We searched for the share of S replaced by Se at which the lattice parameter c of SiS2 (CdI2 type) equals 5.880 Å to within 0.002 Å. All runs used r2SCAN+D3(BJ) as implemented in the unnamed plane-wave code. The accessible settings are restricted to 0, 2.08, 3.12 and 5.56 %.

At 3.12 %, the first calculation gave 5.866 Å.

The result fell short of the target. A second run at 5.56 % was needed to see which way to move, and it gave 5.880 Å. This lies within the tolerance of the target value. No further runs are needed.